We look for a crystal with a maximum instantaneous d-shell moment of 1.993 μB, allowing 0.050 μB, among 10 crystals that contain barium. One candidate at a time is calculated with PBEsol+DMFT in w2dynamics. The crystal structures were relaxed beforehand with r2SCAN, a different method from the one used for the values here. The calculations assume a paramagnet at 600 K. Earlier calculations give the maximum lasting d-shell moment for every candidate, as listed below.

```
candidate          structure  max. lasting moment of a d shell (μB)
Ba2HfNbO6              Fm-3m                                  0.390
BaVO3       cubic perovskite                                  0.467
BaSrHfNbO6             F-43m                                  0.370
BaSrNi2S6              P-3m1                                  0.048
Ba2FeF6               I4/mmm                                  3.903
BaPd3O4                 Cmmm                                  0.013
Ba2TiMoO6              Fm-3m                                  1.364
BaZn2Ni                  R3m                                  0.040
BaCuO2                P4/mmm                                  0.098
Ba3PdO4               I4/mmm                                  0.031
```

For crystals that contain barium, previous results suggest a simple guide: where the maximum lasting d-shell moment is larger, the maximum instantaneous d-shell moment is mostly larger as well. The candidates are picked with this in mind.

The search starts with BaSrHfNbO6, which gives 1.479 μB. Since the result lies below the target, we turn to a crystal with a larger maximum lasting d-shell moment. This is Ba2TiMoO6, at 1.364 μB, and it gives 2.002 μB. The result for Ba2TiMoO6, 2.002 μB, meets the target. In total the search needed two runs.